The biaxial strain in the (001) plane required for Cu2AuSn (Amm2) to have an in-plane stress of 0.23 GPa, within a tolerance of 0.05 GPa, is found through a series of PBE calculations in VASP 6.6.1. Calculations are available only at the settings -1, -0.5, +0.5 and +1 %.

A first calculation at -1 % yields -0.56 GPa. The value obtained so far is too low. Since more stretching needs more tensile stress, the next run uses -0.5 %, which gives -0.26 GPa. A straight line through the last two runs reaches the target at about +0.32 %. The nearest available setting is +0.5 %, which gives 0.21 GPa. The target of 0.23 GPa is thereby met within the tolerance, and the search ends after three runs.